Crystals that contain oxygen screened for a given mean nearest-neighbour distance

This search looked among 13 crystals that contain oxygen for one with a mean nearest-neighbour distance of 2.21 Å, within 0.03 Å, calculating one candidate after another with MACE-MPA-0 in MACE 0.3.16. The table below lists the known mean atomic mass of each candidate.

| candidate | structure | mean atomic mass (u) |
|---|---|---|
| CrBiO3 | R32 | 61.8 |
| MgZnO2 | Pmc2_1 | 30.4 |
| Ba2Tl2CuO6 | I4/mmm | 76.6 |
| CaMgO4 | P2_1/c | 21.4 |
| Al4Ga4Si3GeO20 | P1 | 27.0 |
| Ba3ZrHf2O9 | P-3m1 | 66.9 |
| BaSnSeO2 | P4/mmm | 73.4 |
| SrCaNb2O6 | Pmm2 | 41.0 |
| Sr2ScTaO6 | Pmm2 | 49.7 |
| Y8Te3SO8 | P4/mmm | 62.7 |
| KNa3Te2O6 | P-3 | 38.3 |
| Hf3NbO8 | Pm-3m | 63.0 |
| ScTaCO | P-6m2 | 63.5 |

Previous results for crystals that contain oxygen indicated that the mean nearest-neighbour distance mostly rose with the mean atomic mass, those with a higher mean atomic mass having a larger mean nearest-neighbour distance. The search followed this.

The search began with MgZnO2, which gave 1.99 Å. The value was below the target. A higher mean atomic mass was needed, and Sr2ScTaO6, at 49.7 u, gave 2.13 Å. By a straight line through the last two points, the target lay at a mean atomic mass of about 60.7 u. Among the remaining candidates CrBiO3 was nearest (61.8 u) and gave 2.12 Å. With CrBiO3, the result moved away from the target despite its mean atomic mass. The rule of thumb did not hold here, and the search went on. Being too low, the result pointed to a higher mean atomic mass. Ba3ZrHf2O9 (66.9 u) was calculated next and gave 2.28 Å. A linear estimate from the last two results pointed to a mean atomic mass of about 64.7 u. The nearest remaining candidate was ScTaCO (63.5 u), which gave 2.23 Å. This crystal met the target within the tolerance, so the search ended here.